At what strain along [110] under uniaxial stress does the maximum zone-centre phonon frequency without LO shift of C (diamond) come to 1306.0 cm⁻¹, give or take 2.0 cm⁻¹? This search answers the question with PBEsol calculations run in the unnamed code. Runs are available at -1.5, -1, -0.5 and 0 % and at no other settings.

At -0.5 %, the starting point, the calculation yields 1318.5 cm⁻¹. Since the result is above the target and one run gives no direction, we add a run at -1 %, which yields 1331.2 cm⁻¹.

Drawing a straight line through the last two points puts the target near -0.01 %. We run the closest available setting, 0 %, and obtain 1305.7 cm⁻¹. This is within the tolerance, so the search is complete.